**A target electron affinity among films with (001) faces**

To find an electron affinity of 2.9 eV within 0.1 eV among 8 films with (001) faces, the candidates are calculated one by one with SCAN in VASP. All calculations start from structures relaxed beforehand with PBEsol. The band gap of the candidates, as obtained in earlier calculations, is summarised in the following table.

```
candidate,crystal structure,film,band gap (eV)
Na2SO4(001),Fddd,15.4 Å,5.57
Al2O3(001),C2/m,10.9 Å,3.42
PbSe(001),rock salt,18.3 Å,0.94
TaAlSeO3(001),–,"10 Å, Se at the surface",1.43
GeO2(001),rutile,8.7 Å,1.07
PbTe(001),rock salt,9.7 Å,0.85
KF(001),rock salt,21.2 Å,6.08
Zn2Te3O8(001),C2/c,5.8 Å,3.68
```

Within films with (001) faces, earlier results link a larger band gap to a smaller value of electron affinity in most cases. The candidates are chosen accordingly.

For TaAlSeO3(001), the first candidate, the calculation gives 4.9 eV. To bring the value down, the next candidate is Zn2Te3O8(001), with a larger band gap of 3.68 eV. Its result is 2.4 eV. A straight line through the last two results places the target at a band gap of about 3.23 eV. Of the remaining candidates, Al2O3(001) comes closest with 3.42 eV, and it gives 3.5 eV. No untried candidate has a band gap between 3.42 eV and 3.68 eV, which is the range that the guiding rule and the results so far indicate for the wanted crystal. The search therefore stops at this point. Its closest result was the value of 2.4 eV for Zn2Te3O8(001).